## Ionisation energy as a selection criterion for sheets that contain chlorine

Among 13 sheets that contain chlorine we look for a crystal whose ionisation energy is 7.820 eV to within 0.070 eV. Each candidate is calculated separately with PBE+D3(BJ), using the unnamed plane-wave code.

The table below gives the band gap of every candidate, taken from earlier calculations.

| candidate | form | band gap (eV) |
|---|---|---|
| CuCl2 | 2 layers | 0.2 |
| MgCl2 | 4 layers | 5.7 |
| Zr2TiSnN4Cl4 | 2 layers | 1.3 |
| MgCdCl4 | 5 layers | 4.0 |
| PdPtCl4 | 2 layers | 1.1 |
| Re3Se4Cl | 2 layers | 1.1 |
| LiBiBr2Cl2 | single layer | 3.1 |
| NiCl2 | 3 layers | 1.1 |
| NaNbCl6 | single layer | 2.3 |
| CdCl2 | 2 layers | 3.8 |
| LuYCl6 | 3 layers | 4.8 |
| GaTeCl | 3 layers | 2.2 |
| AlCl3 | 3 layers | 5.2 |

Among sheets that contain chlorine, earlier results show a common trend: the larger the band gap, the higher the ionisation energy, in most cases. This trend directs the search.

For Zr2TiSnN4Cl4, chosen first, the result is 6.614 eV.

Since the value falls short of the target, we turn to a crystal with a larger band gap, MgCdCl4 (4.0 eV). Its result is 7.859 eV.

This crystal is the one sought, and the search ends.